Tuning the maximum zone-centre phonon frequency without LO shift of TiO2 (Pnma) through the biaxial strain in the (100) plane

The biaxial strain in the (100) plane is varied until the maximum zone-centre phonon frequency without LO shift of TiO2 (Pnma) lies within 2.0 cm⁻¹ of 863.1 cm⁻¹. The maximum zone-centre phonon frequency without LO shift is obtained with r2SCAN in the unnamed code. Only the settings -1.2, 0, +1.2 and +2.4 % are available for calculation.

At +2.4 %, the first run yields 842.4 cm⁻¹. At the starting setting, which lies at one end of the range, the value came out too low. All remaining candidates lie on one side of this setting. Of these, 0 % was run next. Its result is 864.0 cm⁻¹. The deviation from 863.1 cm⁻¹ is within the tolerance. In total, the search took two runs. An interpolation between the runs gives about +0.10 % for exactly 863.1 cm⁻¹.